## Finding a crystal with a chosen formation energy among crystals with the rock-salt structure

Among 11 crystals with the rock-salt structure, one with a formation energy of -1.8115 eV/atom is wanted. Results within 0.0700 eV/atom count as a match. The formation energy comes from RPBE calculations in SIESTA 5.4.2, done for one candidate after another.

For each candidate, the volume per atom is already known from earlier work. The table shows these values.

| candidate | volume per atom (Å³) |
|---|---|
| TiGe | 18.325 |
| VN | 8.950 |
| InS | 24.320 |
| TiC | 10.381 |
| LuN | 13.910 |
| ZrN | 12.361 |
| AlN | 8.513 |
| ZrC | 13.245 |
| InN | 13.589 |
| SnSe | 29.527 |
| GaAs | 20.634 |

Among crystals with the rock-salt structure, a larger volume per atom mostly goes with a higher formation energy. This is known from earlier results. It helps us choose the next candidate.

For the first run, I chose SnSe. Its calculated formation energy is -0.4363 eV/atom.

This result is too high. So the next candidate should have a smaller volume per atom. I chose LuN, with a volume per atom of 13.910 Å³. It gives -1.8120 eV/atom.

This crystal meets the target. No further candidates need to be checked.